## A crystal with a target Debye temperature among crystals of four elements

The question is which of 11 crystals of four elements has a Debye temperature within 10.00 K of 556.80 K. Calculations with SevenNet-0+D3(BJ) in SevenNet are made for one candidate after another.

The candidates are listed below together with their volume per atom. Each value is taken from earlier calculations.

| candidate | volume per atom (Å³) |
|---|---|
| YIn2Cu3O6 (C2/m) | 14.39 |
| ScAlCu2O4 (C2/m) | 11.35 |
| Ba2TaAlO6 (P4/mmm) | 12.96 |
| LaY2ScO6 (R3) | 14.57 |
| TaIn2SbO8 (Cm) | 13.01 |
| RbK3Ni2O4 (Amm2) | 20.47 |
| AlGa3In2N6 (P31m) | 12.62 |
| Mg8ZnCdO10 (C2/m) | 9.83 |
| GaInCu2O4 (Pmma) | 12.56 |
| YScGaN3 (P3m1) | 11.75 |
| Y2AlGaO6 (R3) | 10.77 |

Among crystals of four elements, a larger volume per atom mostly goes with a lower Debye temperature, as earlier results show. The search uses this to choose the next candidate.

The first candidate is TaIn2SbO8. Its Debye temperature comes out as 308.79 K.

Being below the target, this calls for a candidate with a smaller volume per atom. Mg8ZnCdO10, at 9.83 Å³, gives 666.29 K.

A straight line through the last two results puts the target at a volume per atom of about 10.80 Å³. Of the crystals left, Y2AlGaO6 comes nearest (10.77 Å³) and gives 556.77 K.

This value is within the tolerance. The search thus ends after three runs with this crystal.